Screening crystals with the bcc structure for a wanted elastic constant C44

The task is to find, among 9 crystals with the bcc structure, a crystal with an elastic constant C44 of 16 GPa, to within 3 GPa, calculating one candidate at a time with PBEsol in the unnamed code. From earlier calculations we already know the mean nearest-neighbour distance of each candidate, which is listed here:

```json
[
  {"candidate": "Na", "mean nearest-neighbour distance (Å)": 3.612},
  {"candidate": "Au", "mean nearest-neighbour distance (Å)": 2.808},
  {"candidate": "Cs", "mean nearest-neighbour distance (Å)": 5.205},
  {"candidate": "Ag", "mean nearest-neighbour distance (Å)": 2.792},
  {"candidate": "Ba", "mean nearest-neighbour distance (Å)": 4.228},
  {"candidate": "Sr", "mean nearest-neighbour distance (Å)": 4.051},
  {"candidate": "Li", "mean nearest-neighbour distance (Å)": 2.975},
  {"candidate": "K", "mean nearest-neighbour distance (Å)": 4.518},
  {"candidate": "Nb", "mean nearest-neighbour distance (Å)": 2.832}
]
```

Among earlier results for crystals with the bcc structure, those with a larger mean nearest-neighbour distance mostly have a lower elastic constant C44, so that is what guides the choice here.

Our first pick is Li. It comes out at 11 GPa. The value is too low. The next choice is therefore Au, which has a smaller mean nearest-neighbour distance of 2.808 Å, and its result is 71 GPa. A straight line through the last two results puts the target at a mean nearest-neighbour distance of about 2.961 Å. Among the candidates left, Nb comes nearest with 2.832 Å, and it gives 19 GPa. So this is the crystal we were looking for.